The question is at which share of N replaced by C the mean nearest-neighbour distance of Zr7HfN8 (C2/m) reaches 2.2588 Å, within 0.0030 Å. I answered it with PBEsol calculations in Quantum ESPRESSO. I can only run the calculations at 0, 37.5, 62.5, 75 and 100 %, so the answer has to come from one of those settings.

At 37.5 % the first calculation gives 2.2759 Å. The value is above the target, and with a single point I can't tell the direction, so I tried 75 % next, which gives 2.3011 Å.

Fitting a straight line to the last two points puts the target near 12 %, so I ran the closest available setting, 0 %, and got 2.2573 Å. Since this is within the tolerance, I ended the search here.